The pressure is sought at which Li2O (antifluorite) has a density of 2.10 g/cm³, with a tolerance of 0.02 g/cm³. Calculations with PBEsol in GPAW decide the question. Only the settings 0, 4, 8, 12 and 16 GPa can be computed.

The search begins at 16 GPa, where the value obtained is 2.29 g/cm³. Present result: too high. Relevant relation: pressure raises the density. Next setting: 8 GPa. Result at 8 GPa: 2.15 g/cm³. The linear estimate based on the last two runs is 5.1 GPa. At 4 GPa, the nearest setting available, the result is 2.07 g/cm³. The search ends without a setting within the tolerance. The neighbouring settings 4 GPa and 8 GPa give results on either side of 2.10 g/cm³. The nearest result is that of 4 GPa, 2.07 g/cm³. A straight line between the two results gives the target at approximately 5.5 GPa.